Target for PbSe (rock salt): density of 8.44 g/cm³, tolerance 0.01 g/cm³. The setting varied is pressure. Calculations use PBEsol in VASP 6.6.1. The available settings are 0, 0.5, 1 and 1.5 GPa, and no others can be run.

The starting run, at 0 GPa, yields 8.36 g/cm³. Current result: too low. Because pressure raises the density, 1 GPa is the setting to try next. The run gives 8.51 g/cm³. Straight-line estimate: 0.53 GPa. Next run at 0.5 GPa, the nearest available, returns 8.44 g/cm³. Close enough to the target of 8.44 g/cm³. Search finished.